### Searching crystals of space group Pmmm that contain tin for a target Young's modulus

The search covers 12 crystals of space group Pmmm that contain tin and looks for a Young's modulus of 80 GPa ± 8 GPa. Each candidate gets its own SevenNet-0 calculation in SevenNet. The formation energy of each candidate is known from earlier calculations and appears below.

| candidate | formation energy (eV/atom) |
|---|---|
| ZrSiGeSnO8 | −2.1639 |
| NiAuPd4Sn2 | −0.3663 |
| NiAgPd4Sn2 | −0.3426 |
| Hf2SiSnO8 | −2.7162 |
| Co2Cu2AgAuSn2 | 0.1184 |
| Si2GeSnO8 | −2.0022 |
| Zr2SiSnO8 | −2.5894 |
| HfSiSn2O8 | −2.2580 |
| ZrHf2SnO8 | −3.0439 |
| GeSnO4 | −1.6044 |
| Cu2AuPd6Sn3 | −0.3920 |
| Ti2SiSnO8 | −2.5008 |

In crystals of space group Pmmm that contain tin, a higher formation energy usually comes with a lower Young's modulus, according to earlier results. The search relies on this.

1. The first calculation treats Si2GeSnO8 and yields 319 GPa.
2. The result exceeds the target. We move to a higher formation energy and pick Co2Cu2AgAuSn2 (0.1184 eV/atom), which gives 67 GPa.
3. A straight line through the last two results puts the target at a formation energy of about 0.0090 eV/atom. Of the remaining candidates, NiAgPd4Sn2 comes closest (−0.3426 eV/atom) and gives 85 GPa.

The value falls within the tolerance, which makes this the crystal the search looks for.